# The biaxial strain in the (11-20) plane at which HfTi2CN2 (P3m1) has the wanted mean nearest-neighbour distance

Which biaxial strain in the (11-20) plane puts the mean nearest-neighbour distance of HfTi2CN2 (P3m1) at 2.1196 Å, within 0.0050 Å? Calculations with PBEsol in VASP 6.6.1 settle it. Runs are only available at -4.5, -3, -1.5 and 0 %.

The first run, at 0 %, gives 2.1520 Å. The value is too high, and since stretching a crystal usually moves its atoms apart, the next run uses -1.5 %. It gives 2.1206 Å. That is within the tolerance, so the search stops here.